Screening of crystals that contain chlorine for a chosen volume per atom

I searched 12 crystals that contain chlorine for a volume per atom of 16.86 Å³ within 0.70 Å³. The volume per atom of each candidate was computed individually with r2SCAN+D3(BJ)-ATM in the unnamed plane-wave code.

Below, each candidate is listed with its mean atomic mass, which is already known.

```
candidate     structure  mean atomic mass (u)
NbCl5              I4/m                 45.03
LaBr2Cl              Pm                 83.54
AlCl3              C2/m                 33.33
Cs4GeSnI7Cl5         P1                 99.36
KClO3               R3m                 24.51
CuHClF              R3m                 29.75
LuYCl6               C2                 59.57
Ti4BrN4Cl3         Fmm2                 36.15
SiH9C3Cl         P2_1/m                  7.76
MgCdCl4            C2/m                 46.42
SnH9C3Cl         P2_1/m                 14.23
Au2BrCl          I4_1md                127.32
```

In earlier results for crystals that contain chlorine, those with a higher mean atomic mass mostly had a larger volume per atom. I relied on this when choosing the next candidate.

I began with KClO3, which gave 15.76 Å³. With the result too low, a higher mean atomic mass was called for, and CuHClF (29.75 u) came next, giving 16.90 Å³. Its value matches the target of 16.86 Å³ within the tolerance, so this is the crystal I was looking for.